## Finding the biaxial strain in the (0001) plane that gives PtSn (NiAs type) a chosen volume per atom

This section looks for the biaxial strain in the (0001) plane that gives PtSn (NiAs type) a volume per atom of 19.42 Å³, allowing a tolerance of 0.04 Å³. The calculations were carried out with PBEsol in the unnamed plane-wave code. It should be said that runs could only be carried out at -3.6, -2.4, -1.2 and 0 %, and no intermediate settings were considered.

Starting at −3.6 % gives a value of 19.18 Å³.

It is known that stretching a crystal usually gives it more volume. As the result up to this point was too low, this pointed towards −2.4 %, which gave 19.40 Å³. This lies close enough to the target of 19.42 Å³, and the search was therefore stopped after two runs.